The aim is to find the biaxial strain in the (0001) plane at which CdHgTeS (P3m1) has a mean nearest-neighbour distance of 2.607 Å, within 0.001 Å. Each run is a Stillinger-Weber calculation in LAMMPS 22 Jul 2025. Only -0.8, 0, +0.8 and +1.6 % are possible as settings for the runs.

The first run, at 0 %, gives 2.600 Å. So far the result is too low. It is known that stretching a crystal usually moves its atoms apart. This points to +0.8 % as the next setting, which gives 2.606 Å. That meets the target within the tolerance, so the search finishes with two runs.